The aim is to find the biaxial strain in the (0001) plane at which the minimum direct gap of HfPtSe4 (P-3m1) reaches 1.24 eV, to within 0.01 eV. This is answered with LAK calculations in VASP. Note on method: the structures were relaxed with rev-vdW-DF2 ahead of, and independently of, the calculations reported here. Only the settings -2.25, -1.5, -0.75 and 0 % are available for these runs.

Run one is made at -2.25 % and gives 1.33 eV.

The first run was made at one end of the range of settings, and its value came out too high. Only settings on one side of it therefore remain, so -1.5 % was run next, giving 1.31 eV.

The step helped but fell short, and so 0 %, beyond it, is tried next. It gives 1.24 eV.

This is within tolerance of the target, so the search ends here.